The task is to find, among 11 crystals that contain chlorine, one with a band gap of 3.9 eV to within 0.1 eV. I run r2SCAN+rVV10 in the unnamed plane-wave code for one candidate after another.

Earlier calculations provide the volume per atom for all candidates, as follows.

<table>
<tr><th>candidate</th><th>volume per atom (Å³)</th></tr>
<tr><td>YCuCl4 (I-4)</td><td>21.89</td></tr>
<tr><td>CoCl2 (R-3m)</td><td>20.52</td></tr>
<tr><td>CoCl2 (CdI2 type)</td><td>20.45</td></tr>
<tr><td>CrCl3 (C2/m)</td><td>22.18</td></tr>
<tr><td>ScCl3 (R-3)</td><td>25.56</td></tr>
<tr><td>MnCl2 (R-3m)</td><td>22.59</td></tr>
<tr><td>ZrCl4 (P2/c)</td><td>27.20</td></tr>
<tr><td>CrCl3 (R-3)</td><td>22.09</td></tr>
<tr><td>SrCl2 (R3m)</td><td>30.82</td></tr>
<tr><td>Cs2RbCl3 (R-3m)</td><td>40.29</td></tr>
<tr><td>HgGeCl4 (I-4)</td><td>26.46</td></tr>
</table>

In earlier results for crystals that contain chlorine, the band gap was mostly larger when the volume per atom was larger. This guides the search.

I start with MnCl2, which gives 2.7 eV.

Below the target. A crystal with a larger volume per atom comes next, ZrCl4 with 27.20 Å³, giving 3.9 eV.

With this crystal the search is complete after two runs.